Which pressure brings the density of B4As2PN (Pmm2) to 3.729 g/cm³ within 0.030 g/cm³? LDA runs in CP2K decide it. The settings are limited to 0, 1.5, 3, 4.5 and 6 GPa.

At 0 GPa the result is 3.377 g/cm³.

The value is too low. Since pressure raises the density, the next setting is 3 GPa, which gives 3.740 g/cm³. This lies within tolerance. No further runs are needed.